Search over 12 crystals that contain bismuth for a minimum direct gap of 1.171 eV, within 0.060 eV. Method: r2SCAN+D4. Program: VASP 6.6.1. One candidate per run.

From earlier calculations, the candidates have the following values of mean nearest-neighbour distance.

```
candidate,structure,mean nearest-neighbour distance (Å)
LiBiO2,P4mm,2.043
Bi2Sb2Te3Se3,C2/m,2.898
BiSI,Pnma,2.798
BiSCl,Pnma,2.710
InBiTe3,R3m,3.004
BiCl,C2/m,2.831
LiBiO3,R-3,2.087
Bi2TeO2,I4/mmm,2.552
InBiSe3,R3m,2.788
InBiS3,R3m,2.661
BiI,C2/m,3.085
Bi2O3,Fd-3m,2.127
```

For crystals that contain bismuth, earlier results indicate that the minimum direct gap is mostly smaller where the mean nearest-neighbour distance is larger. The search uses this to decide which candidate to try.

BiCl is calculated first. It gives 0.846 eV. Too low. Next is a crystal with a smaller mean nearest-neighbour distance, InBiS3 at 2.661 Å. Result: 1.542 eV. A straight line through the last two points meets the target near a mean nearest-neighbour distance of 2.752 Å. Among those left, InBiSe3 is nearest with 2.788 Å. Its result is 1.135 eV. That matches 1.171 eV. Search done after three runs.